Calculations with HSE06+D3 in VASP 6.6.1 are used to find the share of Se replaced by S at which the mean nearest-neighbour distance of ZrSe2 (CdI2 type) is 2.6306 Å, within 0.0060 Å. The set of settings at which runs are possible is limited to 0, 25, 50, 75 and 100 %.

The first run, at 0 %, gives 2.6831 Å. The search began at an extreme of the available settings. The value obtained there was too high, which leaves only settings on one side. Of these, 50 % is taken next and gives 2.5980 Å.

From a linear estimate based on the last two runs, the target lies at about 31 %. The next run is therefore made at 25 %, the nearest available setting, and gives 2.6304 Å. The target, 2.6306 Å, is thus reached within the tolerance after three runs.